### Maximum zone-centre phonon frequency without LO shift across crystals of four elements: locating a match

Which of 16 crystals of four elements has a maximum zone-centre phonon frequency without LO shift of 905.3 cm⁻¹, within 30.0 cm⁻¹? Candidates are calculated one by one with PET-OMat-S in UPET. Known from earlier calculations, the mean nearest-neighbour distance values of the candidates are as follows.

```
candidate   structure  mean nearest-neighbour distance (Å)
ScAlB2N4         P3m1                               1.7016
Si4GeSnC4        P3m1                               1.9713
GePbAsN          P3m1                               2.2952
RbKLa2S4         C2/m                               3.0165
Sc2Al3InN6         Cm                               2.0803
Y2MgAu2Sn        P3m1                               2.8675
Ta3VN4O4           Cm                               1.9078
NiAgSe2S2        P2/m                               2.3305
ScAl4GaN6          Cm                               1.9203
Fe2Co4AgSi       R-3m                               2.3925
AlGaBiP          Pmm2                               2.5226
HfTi2V2Si3       Pmmm                               2.5931
KGdRu2S6       P4/mmm                               2.4902
CeDyFe2Si2       P4mm                               2.5115
Cs2GePbCl6     P4/mmm                               2.9405
Ta5VC2N4           Cm                               2.0621
```

For crystals of four elements, a larger mean nearest-neighbour distance has mostly come with a lower maximum zone-centre phonon frequency without LO shift in earlier results, and the choice uses this.

1. The first candidate is HfTi2V2Si3. Its maximum zone-centre phonon frequency without LO shift comes out as 382.7 cm⁻¹.
2. The last result is below the target, so the search moves to a smaller mean nearest-neighbour distance. Ta3VN4O4, with 1.9078 Å, gives 925.3 cm⁻¹.

This is the crystal that was looked for.